For NaF (rock salt), the pressure was sought at which the calculated elastic constant C12 equals 21.6 GPa within 0.4 GPa. All runs used PBEsol in Quantum ESPRESSO 7.5. At 0, 1.5, 3, 4.5 and 6 GPa, and at no other setting, runs could be performed.

At 6 GPa, the initial value is 30.5 GPa. Here the opening run sat at a limit of the range and came out too high. The search therefore turns to the remaining side, where 4.5 GPa gives 28.4 GPa. Joining the last two runs by a straight line gives an estimate of about -0.4 GPa, and the closest setting that can be used, 0 GPa, gives 21.8 GPa. Since this is within the tolerance, no further runs are needed, and the search is complete after three runs.